For Sr2ZrTiO6 (P4/mmm), the goal is a lattice parameter c of 7.9659 Å within 0.0040 Å, and the pressure that gives it is sought through PBEsol calculations in Quantum ESPRESSO. Runs are possible at 0, 1.5, 3 and 6 GPa only, so the answer has to be one of these settings.

With the setting at 0 GPa, the first result is 7.9966 Å.
The value so far is too high. Since pressure usually shortens the lattice parameters, the next setting is 1.5 GPa, which gives 7.9741 Å.
That step was in the right direction yet too small. Going further, to 6 GPa, gives 7.9112 Å.
The runs at 1.5 GPa and 6 GPa lie on either side of the target, so 3 GPa is chosen next. The result is 7.9526 Å.
No available setting reaches the target of 7.9659 Å within the tolerance. It lies between the results for the neighbouring settings 1.5 GPa and 3 GPa, but neither comes close enough. The closest is 1.5 GPa, with 7.9741 Å, and a straight line between the two results reaches 7.9659 Å at about 2.1 GPa.